Adjusting biaxial strain in the (001) plane to reach a target density in HfSiSe (P4/nmm)

Calculations at the PBEsol level in VASP are used here to find at which biaxial strain in the (001) plane the density of HfSiSe (P4/nmm) equals 9.10 g/cm³, within 0.02 g/cm³. The available settings are -2, -1, 0, +1 and +2 %, and runs at settings in between are not possible.

The search begins at 0 %, which gives 9.01 g/cm³. So far the result is too low. It is known that stretching a crystal usually lowers its density. Following this, the search moves to -2 % and obtains 9.20 g/cm³. The linear estimate through the last two points is about -0.9 %. At -1 %, the nearest setting available, the result is 9.11 g/cm³. With this result inside the tolerance, no further runs are needed.